# A search over crystals of space group P4/mmm that contain tellurium for a chosen elastic constant C12

Here the question is which crystal among 10 crystals of space group P4/mmm that contain tellurium reaches an elastic constant C12 of 46.27 GPa, within 3.00 GPa. We calculate the elastic constant C12 candidate by candidate with PET-OMAD-S in UPET 0.3.1. For every candidate the formation energy is known from earlier calculations, and the table below summarises these values.

```
candidate    formation energy (eV/atom)
Zn2Sn2TeSe3                     -0.3138
CdPtTeSe                        -0.1597
Cd3SnTe4                        -0.2756
GaInTe2                         -0.2446
HgPtTeSe                        -0.0163
CaPbTe2                         -1.0062
ZnPtTeSe                        -0.1915
MgGeTeSe                        -0.5899
GeSnTe2                         -0.1702
Li2Mg3As2Te                     -0.5564
```

The choice of candidates is guided by earlier results for crystals of space group P4/mmm that contain tellurium, in which a higher formation energy mostly comes with a higher elastic constant C12.

As a first candidate we take Zn2Sn2TeSe3, which gives 34.15 GPa. Because the value is below the target, we look for a higher formation energy and take ZnPtTeSe (-0.1915 eV/atom). Its result is 107.82 GPa. From the last two results, a linear estimate gives a formation energy of roughly -0.2937 eV/atom. Among the candidates left, Cd3SnTe4 is nearest with -0.2756 eV/atom. The result is 45.27 GPa. That makes this crystal the one sought, and no further candidates need to be checked.